# Setting the mean nearest-neighbour distance of Zn4TeS3 (Cm): a search over biaxial strain in the (001) plane

At which biaxial strain in the (001) plane does the mean nearest-neighbour distance of Zn4TeS3 (Cm) reach 2.384 Å, within 0.001 Å? This is answered with Stillinger-Weber calculations in LAMMPS 22 Jul 2025. The available settings are limited to -3, -2, -1 and 0 %.

The search begins at 0 %, with a result of 2.398 Å.

Stretching a crystal usually moves its atoms apart. With the value too high, the next run uses -2 % and gives 2.384 Å.

The result lies within tolerance. Total: two runs.